Biaxial strain in the (0001) plane required for a chosen mean nearest-neighbour distance in CdHgSeS (R3m)

At what biaxial strain in the (0001) plane does the mean nearest-neighbour distance of CdHgSeS (R3m) reach 2.5719 Å, within 0.0010 Å? We answer this with SCAN calculations in VASP 6.6.1. Only -3, -2, -1 and 0 % can be used as settings for the runs.

A first calculation at −1 % yields 2.5649 Å.

The current value is too low. As stretching a crystal usually moves its atoms apart, 0 % is the sensible next step, and it gives 2.5717 Å. That is within the tolerance of the target, so the search stops here.